### V2CoSe2S2 (Cm): adjusting biaxial strain in the (001) plane to obtain a required density

The density of V2CoSe2S2 (Cm) is to be brought to 6.270 g/cm³, within 0.006 g/cm³, by adjusting the biaxial strain in the (001) plane. All runs use LDA in VASP. The admissible settings are limited to -0.5, 0, +0.5 and +1 %.

Starting at +0.5 %, the value obtained is 6.225 g/cm³. At this stage the result is too low. It is known that stretching a crystal usually lowers its density. The search therefore moves to -0.5 %, where the value is 6.312 g/cm³. On a linear estimate from the last two runs, about -0.02 % is required. The run at 0 %, closest to this, gives 6.269 g/cm³. The value is sufficiently close to the target of 6.270 g/cm³, and the search is complete after three runs.